Goal for TiVP2S6 (single layer): find the biaxial strain in its plane that gives a film height of 3.14 Å, to within 0.01 Å. Runs are done in GPAW at the LDA level. The available settings are -1.6, -0.8, 0, +0.8 and +1.6 %, and no others can be run.

Run 1, at 0 %, yields 3.12 Å. Too low so far, and one run does not show which way to go. A second run at −1.6 % gives 3.17 Å. Straight-line estimate: −0.64 %. The run at −0.8 %, nearest to it, yields 3.14 Å. Close enough to 3.14 Å. Stopped after three runs.